The aim was to find the biaxial strain in the (0001) plane that brings the mean nearest-neighbour distance of GaInO3 (R-3) to 2.017 Å, within a tolerance of 0.002 Å, on the basis of MACE-MPA-0 calculations carried out in MACE. Runs can be carried out only at -1.6, -0.8, 0, +0.8 and +1.6 %, with no intermediate settings.

A first calculation at +1.6 % gives a value of 2.026 Å.

With the current value too high, the choice of the next setting follows from the fact that stretching a crystal usually moves its atoms apart. Accordingly, 0 % is calculated next and yields 2.007 Å.

The linear estimate based on the last two runs is about +0.84 %, and the closest setting that can be used, +0.8 %, gives 2.016 Å.

The result lies close enough to 2.017 Å to fall within the tolerance, and no further runs are needed.